### Worked exercise: setting the volume per atom of ZnTe (zinc blende) through the pressure

The exercise asked at which pressure the volume per atom of ZnTe (zinc blende) reached 29.492 Å³, within 0.100 Å³. Calculations with RPBE in Quantum ESPRESSO were used to answer it. The available settings were 0, 1, 2 and 4 GPa, and no calculations were made between or beyond them.

We began at 0 GPa and obtained 30.749 Å³. At this stage the value was too high. It is known that pressure lowers the volume per atom. The search therefore continued with 1 GPa, and the result was 30.087 Å³. According to a straight line through the two latest points, the target lay near 1.9 GPa. A run at 2 GPa, as close to this as possible, gave 29.423 Å³. With the result inside the tolerance around the target of 29.492 Å³, the search finished after three runs.